Which of the crystals that contain aluminium has the wanted formation energy

Which of 11 crystals that contain aluminium has a formation energy of −1.72 eV/atom, within 0.07 eV/atom? The formation energy is calculated for one candidate at a time with PBE in Quantum ESPRESSO.

Each candidate is listed below with its mean atomic mass, which is already known.

```
candidate,structure,mean atomic mass (u)
AlIn,Fd-3m,70.90
Al2GaAs2P,I-4m2,50.75
NbAlSi2O8,I-4m2,25.34
Al2CS,R3m,24.51
AlIn2Bi3,P3m1,147.26
TiAl2Co2,I4/mmm,43.94
YScAlN3,P2_1,33.81
Sc3Al3In2N8,Cm,34.84
AlB5P5N,P31m,20.83
SrAl2Cu2O6,I4/mcm,33.15
AlGa,R-3m,48.35
```

The choice is guided by earlier results for crystals that contain aluminium. In these, a higher mean atomic mass mostly comes with a higher formation energy.

The first candidate is NbAlSi2O8. Its formation energy comes out at −2.63 eV/atom. The value falls short. Moving to a higher mean atomic mass, the next candidate is AlIn (70.90 u). It gives 0.19 eV/atom. The last two points, joined by a straight line, reach the target near a mean atomic mass of 40.04 u. TiAl2Co2 is the nearest candidate left (43.94 u). It gives −0.33 eV/atom. The result is above the target. The next candidate should have a lower mean atomic mass. YScAlN3, at 33.81 u, gives −1.51 eV/atom. By a straight line through the last two results, the target lies at a mean atomic mass of about 32.01 u. Among those not yet calculated, SrAl2Cu2O6 is closest, with 33.15 u. Its result is −1.75 eV/atom. This crystal is the match. The search took five runs.